# The biaxial strain in the (100) plane at which K2BaSnO4 (C2/m) reaches a given minimum direct gap

Let us ask at what biaxial strain in the (100) plane the minimum direct gap of K2BaSnO4 (C2/m) equals 1.656 eV, allowing a tolerance of 0.009 eV. The answer comes from calculations with PBEsol, made in GPAW. We are restricted to the settings 0, +1.2, +2.4 and +3.6 %, since these are the only ones for which calculations can be run.

Starting at 0 %, we find 1.779 eV. A value that is too high at the very edge of the range leaves only one side to search. Of the settings on that side, +1.2 % comes next. It gives 1.718 eV.

A straight line through the last two points meets the target at about +2.4 %. The nearest available setting, +2.4 %, yields 1.657 eV. This lies within the tolerance of the target, so the search ends after three runs.